**Selecting from crystals of space group Cm by band gap**

Which of 9 crystals of space group Cm has a band gap of 2.9 eV, within 0.1 eV? We calculate the band gap with r2SCAN in VASP, one candidate at a time. Structure relaxation precedes these calculations and uses PBE. The following list shows the mean atomic mass, known for all candidates.

```
candidate     mean atomic mass (u)
TiMoH                           48
AlGaIn2Se6                      80
Al5Ga3N8                        29
YAl2N3                          31
YGaN2                           47
MgCoO2                          29
FePtB                           87
MgZnCd2Te4                     103
Pd3Pt5Si4Ge4                   106
```

Earlier results on crystals of space group Cm guide the selection. Where the mean atomic mass is higher, the band gap is mostly smaller. We start with FePtB. Its band gap comes out as 0.0 eV. The result falls short of the target. We move to a lower mean atomic mass and pick Al5Ga3N8 (29 u), which gives 3.7 eV. The last two results, joined by a straight line, call for a mean atomic mass near 42 u. Among the candidates left, YGaN2 at 47 u comes nearest and gives 1.9 eV. A linear estimate points to a mean atomic mass of roughly 37 u. The closest remaining candidate is YAl2N3, with 31 u. It yields 2.9 eV. The result matches the target of 2.9 eV within the tolerance. This is the crystal the search looks for.